# Share of Ta replaced by Nb needed for a given formation energy in Ta3AlCo8 (C2/m)

The aim is to find the share of Ta replaced by Nb at which Ta3AlCo8 (C2/m) has a formation energy of -0.220 eV/atom, within 0.004 eV/atom. Method: MACE-MPA-0 in MACE. Calculations can be done at 0, 33.3, 66.7 and 100 % and at no other setting.

The search starts at 100 %, with a result of -0.196 eV/atom. Starting at the extreme setting left a value that is too high. Every remaining setting lies on one side. The next run uses 66.7 % and gives -0.222 eV/atom. Close enough to the target. Search finished after two runs.